For ZnSe (zinc blende), the question is which share of Zn replaced by Mg gives a band gap of 1.545 eV within 0.060 eV. It is answered with PBEsol calculations, run in CP2K 2026.2. Runs are possible at 0, 25, 50, 75 and 100 %, and not at any setting in between.

The result of the first run, at 75 %, is 1.835 eV.

With the result too high and only one point so far, a second run at 50 % is needed. It yields 1.522 eV.

The target, 1.545 eV, is reached within the tolerance, so the search ends.